### Search among crystals that contain germanium for a target effective hole mass

This section looks for an effective hole mass of 0.4 mₑ among 11 crystals that contain germanium, with a tolerance of 0.1 mₑ. Calculations use rev-vdW-DF2 in VASP and are done one by one.

The band gap of each candidate is known from earlier calculations:

```
candidate           band gap (eV)
Ge6Sn2Se7S (Cm)              0.59
GeSnTeS (R3m)                0.36
GeBiSbTe4 (P2_1/m)           0.36
In2Ge2S5 (P-3m1)             0.46
GeSnPCl (Pmn2_1)             0.92
Ge4Te3Se (Pm)                0.33
Sc2Ge2S5 (P-3m1)             0.94
ScGeBiTe4 (R3m)              0.66
Ge2OF2 (C2/m)                3.25
GeBiSbTe4 (P2/m)             0.37
ZrGeO3 (I4/m)                1.96
```

Earlier data on crystals that contain germanium show a trend. A larger band gap mostly comes with a larger effective hole mass.

A first calculation on GeBiSbTe4 (P2_1/m) gives 0.1 mₑ.

To bring the value up, a crystal with a larger band gap is chosen. This is GeSnPCl (0.92 eV), which gives 0.5 mₑ.

This is the crystal sought. The search ends after two runs.